## Pressure as a control on the density of InBSbAs (R3m)

The aim is to find the pressure at which InBSbAs (R3m) attains a density of 6.433 g/cm³, to within 0.020 g/cm³. Calculations with PET-OMat-S in UPET 0.3.1 provide the answer. Runs are available at 0, 1, 2 and 3 GPa and at no other settings.

We begin at 0 GPa and obtain 6.068 g/cm³. The search now has a value that is too low. Because pressure raises the density, it turns to 1 GPa, and this run produces 6.218 g/cm³.

From the last two runs, a linear estimate gives about 2.4 GPa. The nearest setting we can use is 2 GPa, which yields 6.327 g/cm³. A straight line through the last two runs reaches the target at about 3.0 GPa. The nearest available setting is 3 GPa, and it gives 6.426 g/cm³. That meets the target: at 3 GPa, the result is 6.426 g/cm³, after four runs in all.